## NbN (WC type): setting the product of resistivity and mean free path by changing the pressure

The target is a product of resistivity and mean free path of 52.2 ×10⁻¹⁶ Ω m² for NbN (WC type), with a tolerance of 0.2 ×10⁻¹⁶ Ω m². The pressure is varied, and each setting is calculated with PBEsol in Quantum ESPRESSO. Only the values 0, 3, 6, 9 and 12 GPa can be sampled in the calculations.

We start at 0 GPa. The result is 56.6 ×10⁻¹⁶ Ω m². Run one used the outermost setting, and the value came out too high. The remaining settings are all on one side. The search moved to 3 GPa. This run gave 55.1 ×10⁻¹⁶ Ω m². The last two runs, joined by a straight line, point to about 8.8 GPa. At 9 GPa, the nearest available setting, the result is 52.6 ×10⁻¹⁶ Ω m². The last step went the right way but not far enough. The next run is at 12 GPa, further on, and gives 51.4 ×10⁻¹⁶ Ω m². No setting meets the target. The settings 9 GPa and 12 GPa are neighbours, and the target of 52.2 ×10⁻¹⁶ Ω m² lies between their results. Neither result is within the tolerance. The closest is 9 GPa, with 52.6 ×10⁻¹⁶ Ω m². A straight line between the two results reaches the target at about 10.0 GPa.